At which thickness of a film with (11-20) faces does the surface energy of NaNbSeS (P-6m2) come to 1.409 J/m², within 0.010 J/m²? We determine this with LDA in GPAW. The available settings are 3.4, 5.1, 6.8 and 8.5 Å, and no others.

At 5.1 Å, the first run yields 1.269 J/m². To find the direction from a value that is too low, we add a run at 8.5 Å, which yields 1.441 J/m². The runs at 5.1 Å and 8.5 Å enclose the target. A run at 6.8 Å, between them, yields 1.413 J/m². The result meets the target within the tolerance, and the search stops after three runs.

The table below lists every run described above in the order in which it was made.

```
thickness (Å),surface energy (J/m²)
5.1,1.269
8.5,1.441
6.8,1.413
```